### Which share of As replaced by P gives InAs (zinc blende) the density we want?

At which share of As replaced by P does the density of InAs (zinc blende) reach 5.396 g/cm³, to within 0.040 g/cm³? Calculations with PET-OMAD-S in UPET can answer that. The search is confined to 0, 25, 50, 75 and 100 %, as these are the only settings at which runs can be made.

Starting at 75 %, the calculation gives 4.989 g/cm³. Since the result falls short and one run cannot tell the direction, another run at 25 % is made. The result is 5.393 g/cm³. Close enough: the search is complete.